Search for a target density among crystals of space group Pm that contain sulfur

Among 10 crystals of space group Pm that contain sulfur, one with a density of 7.217 g/cm³, to within 0.100 g/cm³, is sought. Each candidate is calculated in turn with PET-OMAD-S in UPET 0.3.1. For each candidate, the mean atomic mass is known in advance:

| candidate | mean atomic mass (u) |
|---|---|
| Zn7CdTeSe3S4 | 66.43 |
| Mg2Zn2Te3S | 74.28 |
| ScRh6C2S2 | 68.23 |
| Zn4SeS3 | 54.58 |
| Hg4SeS3 | 122.19 |
| Cd4SeS3 | 78.10 |
| Ge6Te2Se3S | 80.00 |
| Cu4BiSb3S8 | 67.81 |
| Ga4Tl4TeSe2S5 | 96.39 |
| ZnCd7TeSe3S4 | 84.06 |

Earlier data on crystals of space group Pm that contain sulfur show that the density is mostly higher where the mean atomic mass is higher. This holds for crystals of space group Pm that contain sulfur and directs the search.

First, ScRh6C2S2 is calculated: 8.650 g/cm³. Too high, so the search moves to a lower mean atomic mass. Zn4SeS3, with 54.58 u, gives 4.536 g/cm³. By a straight line through the two latest results, the target lies near a mean atomic mass of 63.48 u. The nearest remaining candidate is Zn7CdTeSe3S4, with 66.43 u, which gives 4.991 g/cm³. The target lies above this value, so Cu4BiSb3S8, at a higher mean atomic mass of 67.81 u, is calculated next: 5.551 g/cm³. Expected range for the mean atomic mass: 67.81 u to 68.23 u, from the results so far and the search rule. Target: 7.217 g/cm³. No untried candidate falls inside this range. Nearest computed value: 8.650 g/cm³, for ScRh6C2S2.